Calculations with PBEsol in Quantum ESPRESSO are used to find at which thickness of a film with (110) faces the electron affinity of CaC2 (I4/mmm) comes to 3.80 eV, within 0.01 eV. Runs could be performed at 8.1, 10.8, 13.5 and 16.2 Å and at no other settings.

To begin with, a run at 8.1 Å gives 3.62 eV. With the first run placed at the extreme end of the range and its result too low, the search could only move in one direction. 13.5 Å was therefore tried next, giving 3.77 eV. Going further in the same direction, a run at 16.2 Å gives 3.80 eV. Since this is within the tolerance of the target value, the search was complete after three runs.